Target: a minimum direct gap of 0.264 eV for Al8Sb3As3P2 (P3m1), within 0.006 eV. Variable: strain along [0001] under uniaxial stress. Method: PBE in SIESTA. The geometries had been relaxed with r2SCAN before the present calculations. The settings at which a run can be performed are -1.2, 0, +1.2 and +2.4 %, and no intermediate values are available.

The first run, at +2.4 %, gives 0.298 eV. Because the starting setting lies at the edge of the range and its result is too high, the remaining settings all lie on one side. Of these, 0 % is run next and yields 0.217 eV. The last two runs define a straight line that meets the target at about +1.4 %. At +1.2 %, the nearest setting available, the result is 0.261 eV. This is within the tolerance of the target, and the search stops after three runs.